### Dependence of the strain normal to the plane of ZrHf3O8 (Pmm2) on the biaxial strain in the (100) plane

For ZrHf3O8 (Pmm2), the biaxial strain in the (100) plane is varied until the calculated strain normal to the plane equals −1.9 % within 0.2 %. All runs use PBE in VASP. Calculations are available only at the settings -2.4, -1.2, +1.2 and +2.4 %.

The first run, at +1.2 %, gives −0.9 %. It is established that a crystal that is stretched in a plane usually gets thinner across it. Since the value so far is too high, the search moved to +2.4 %, where the calculation gave −1.9 %. That result is within the tolerance, and the search is complete after two runs.